This page records a search for the pressure that brings the volume per atom of ReMoSe4 (P-6m2) to 18.4 Å³ (tolerance 0.1 Å³), using PBE+D3(BJ) in VASP. The only settings available for runs are 0, 1.5, 3 and 4.5 GPa.

At 0 GPa the result is 19.4 Å³.

The result so far is too high. Since pressure lowers the volume per atom, I moved to 3 GPa, which gives 18.5 Å³. This meets the target of 18.4 Å³ within the tolerance, and I stopped after two runs.